### Biaxial strain in the (001) plane required for a chosen static permittivity in KMgF3 (cubic perovskite)

Target: a static permittivity of 8.27 for KMgF3 (cubic perovskite), to within 0.07, by varying the biaxial strain in the (001) plane. Calculations were done with PBEsol in Quantum ESPRESSO. Calculations can only be run at the following settings: 0, +1, +2 and +3 %.

We started at 0 %, which gives 6.99. Starting from an extreme setting gave a value below the target. That leaves only the settings on one side, and +1 % comes next, at 7.31.

That step went the right way but not far enough, so we moved on to +2 %, which gives 7.74. Linearly, the target should lie near +3.2 %. The closest setting available is +3 %, and it gives 8.30. With 8.30 at +3 %, the target of 8.27 is met after four runs.